Which of the crystals of space group Cm has the wanted density

I was looking for one among 11 crystals of space group Cm with a density of 6.30 g/cm³, to within 0.09 g/cm³. Each candidate was calculated in turn in VASP 6.6.1 using rev-vdW-DF2.

The table below gives the known mean atomic mass of each candidate.

```json
[
  {"candidate": "AlGa2Sb3As4P2", "mean atomic mass (u)": 74.4},
  {"candidate": "Ga2AsN", "mean atomic mass (u)": 57.1},
  {"candidate": "VMo3Te4Se4", "mean atomic mass (u)": 97.1},
  {"candidate": "Na2HfSnO4", "mean atomic mass (u)": 50.9},
  {"candidate": "Sn4Sb3AsTe8S2", "mean atomic mass (u)": 111.1},
  {"candidate": "CrFeI4", "mean atomic mass (u)": 102.6},
  {"candidate": "Ga3AsSeS2", "mean atomic mass (u)": 61.0},
  {"candidate": "AlGa3Sb2P2", "mean atomic mass (u)": 67.7},
  {"candidate": "Cu2SiSnO4", "mean atomic mass (u)": 42.2},
  {"candidate": "BiSb3Te5Se", "mean atomic mass (u)": 129.1},
  {"candidate": "AlB4SbN4", "mean atomic mass (u)": 24.8}
]
```

I relied on a trend seen in earlier results for crystals of space group Cm: a higher mean atomic mass mostly came with a higher density. I started with CrFeI4, which gave 5.50 g/cm³. Since the value was too low, I went for BiSb3Te5Se, with a higher mean atomic mass of 129.1 u. It came out at 6.64 g/cm³. Joining the last two results with a straight line gave about 121.2 u for the mean atomic mass needed. I picked Sn4Sb3AsTe8S2 (111.1 u), the nearest one left, and got 6.12 g/cm³. No untried candidate had a mean atomic mass between 111.1 u and 129.1 u, which is where the results and the search rule placed the crystal we were after. I closed the search at that point. The closest value came from Sn4Sb3AsTe8S2, at 6.12 g/cm³.